Which of 14 crystals of the CdI2 type has a density of 2.9 g/cm³, within 0.6 g/cm³? The density is calculated with PBE in VASP, one candidate at a time.

We already know the mean atomic mass of all candidates. Here it is:

```
candidate,mean atomic mass (u)
WSi2,80.00
In2Ge,100.76
Zn2S,54.27
CdSi2,56.19
SiB2,16.57
Ir2Ru,161.84
AsSe2,77.62
CdI2,122.07
PtSb2,146.20
WBi2,200.60
Be2Se,32.33
LaF2,58.97
La2Ir,156.68
Pt2Ir,194.13
```

Earlier results for crystals of the CdI2 type show a pattern. Those with a higher mean atomic mass mostly have a higher density. That helps steer the search. The search opens with Pt2Ir. Its density is 21.2 g/cm³. That is too high, so the next candidate should have a lower mean atomic mass. The choice is Be2Se, whose mean atomic mass is 32.33 u. It gives 3.8 g/cm³. The last two results define a straight line. It reaches the target at a mean atomic mass of roughly 23.96 u. SiB2, at 16.57 u, is the nearest candidate left, and it gives 3.2 g/cm³. That result is close enough to the target of 2.9 g/cm³. The search ends with this crystal.